Which of 10 films with (11-20) faces that contain arsenic has an electron affinity of 3.740 eV, within 0.070 eV? To answer this, the electron affinity is calculated for one candidate at a time with HSEsol in VASP 6.6.1. All crystal structures were relaxed beforehand with r2SCAN. The following table lists the band gap of the candidates, drawn from calculations carried out earlier.

```
candidate,crystal structure,film,band gap (eV)
KHgAs(11-20),P6_3/mmc,9.0 Å,1.4
Al3AsPN(11-20),P3m1,7.3 Å,2.1
B3SbAs2(11-20),P3m1,3.5 Å,1.9
NaBeAs(11-20),P6_3/mmc,5.7 Å,1.9
RbPb2AsBr2(11-20),P-6m2,6.4 Å,1.1
Al3As2P(11-20),P3m1,6.0 Å,1.0
AlInAs2(11-20),P3m1,10.4 Å,1.8
Ga2AsP(11-20),R3m,5.9 Å,0.9
AlGaSbAs(11-20),R3m,6.3 Å,0.7
InAs(11-20),wurtzite,10.7 Å,1.4
```

The choice is guided by earlier results for films with (11-20) faces that contain arsenic: within that group, those with a larger band gap mostly show a smaller electron affinity.

The first candidate is Ga2AsP(11-20), with an electron affinity of 4.759 eV.

Since the result exceeds the target, AlInAs2(11-20) is chosen next for its larger band gap of 1.8 eV. Its value is 3.784 eV.

This crystal matches the target within the tolerance and is the one sought.